Problem: at which pressure does the lattice parameter b of Al2GaAs3 (Imm2) reach 11.712 Å, within 0.010 Å? We answer this with calculations using PET-OMAD-S+D3(BJ) in UPET. Runs are possible only at the settings 0, 1.5, 3, 4.5 and 6 GPa.

Start with a run at 0 GPa. This gives 11.925 Å. The value so far is too high. We know that pressure usually shortens the lattice parameters. This tells us which side to search. The next setting is 3 GPa, and it gives 11.774 Å.

A straight line through the last two runs reaches the target at about 4.2 GPa. The nearest available setting is 4.5 GPa. It gives 11.709 Å. The tolerance is met. The search took three runs.